### The in-plane stress of BN (wurtzite) as a function of biaxial strain in the (0001) plane

To determine the biaxial strain in the (0001) plane that gives BN (wurtzite) an in-plane stress of 28.47 GPa (within 3.00 GPa), I performed calculations with PBEsol in Quantum ESPRESSO. The available data are limited to the settings -3, -1.5, +1.5 and +3 %.

I started the search at −1.5 %, where the value comes out as −17.44 GPa. The value so far is too low. Since more stretching needs more tensile stress, I move to +1.5 %, which gives 15.15 GPa. The straight line through the previous two results meets the target near +2.7 %. I chose +3 % as the closest setting and obtained 28.27 GPa. The result falls within the tolerance, and three runs were enough to reach it.